Control of the change in volume per atom of AlGaIn4As6 (Cm) by the pressure

Calculations with LDA in VASP locate the pressure at which the change in volume per atom of AlGaIn4As6 (Cm) comes to -1.567 %, accepting a deviation of 0.200 %. We compute this quantity only at 1, 2, 3 and 4 GPa.

The first run, at 2 GPa, gives -2.896 %. This is too low, and a single run does not show which way to go, so we add a second run at 4 GPa, which gives -5.357 %.

From a linear estimate, the target lies at about 0.9 GPa. The nearest setting we can use is 1 GPa, and it yields -1.526 %. With this value inside the tolerance around the target of -1.567 %, the search concludes.